The aim was to find the pressure for which the density of Pd3Se2 (R32) equals 8.76 g/cm³ to within 0.04 g/cm³. To this end, r2SCAN calculations were run with the unnamed code. For this search, computations are limited to the settings 0, 2.5, 5, 7.5 and 10 GPa.

The starting point was 0 GPa, for which 8.39 g/cm³ was found. So far the result is too low. It is known that pressure raises the density. Accordingly, 5 GPa is chosen as the next setting, and 8.77 g/cm³ is obtained.

The tolerance is met, and the search is concluded with two runs in total. By interpolation between the runs, exactly 8.76 g/cm³ would be reached at about 4.87 GPa.